### Controlling the density of MnO2 (P4_2nm) with the biaxial strain in the (001) plane

Using SevenNet with SevenNet-l3i5, we search for the biaxial strain in the (001) plane at which the density of MnO2 (P4_2nm) equals 5.005 g/cm³ to within 0.010 g/cm³. Only the following settings can be computed: -3, -2, -1 and 0 %.

At 0 %, the first calculation yields 4.946 g/cm³. We know that stretching a crystal usually lowers its density. With the current value too low, this points to -1 % as the next setting, and the run there gives 5.010 g/cm³.

That lies close enough to the target of 5.005 g/cm³, and the search is complete after two runs. Between the runs, a value of exactly 5.005 g/cm³ would be expected at roughly -0.92 %.